The task is to locate the pressure at which SiGeC (Ima2) reaches a mean nearest-neighbour distance of 1.8290 Å, with a tolerance of 0.0020 Å. Calculations were done with PET-OMAD-S in UPET. Runs are available only at 0, 3, 6 and 9 GPa.

The first run, at 0 GPa, gives 1.8626 Å. At this stage the value is too high. Given that pressure usually brings the atoms closer together, 6 GPa is the setting to try. It returns 1.8384 Å.

On a linear estimate the target lies at about 8.3 GPa. Running at the nearest available setting, 9 GPa, yields 1.8285 Å. Since this is within tolerance, the search ends after three runs.